For HfO2 (P4_2/nmc), the biaxial strain in the (001) plane was sought at which the volume per atom equalled 11.487 Å³ to within 0.020 Å³. The runs used PBE in SIESTA. Runs were possible only at the following settings: -0.75, 0, +0.75 and +1.5 %.

At 0 %, the first run gave 11.360 Å³. At this point the result was too low. It is known that stretching a crystal usually gives it more volume. The search therefore moved to +0.75 %, which gave 11.499 Å³. With the result within the tolerance around the target of 11.487 Å³, the search was complete after two runs. By interpolation, 11.487 Å³ exactly would lie at about +0.685 %.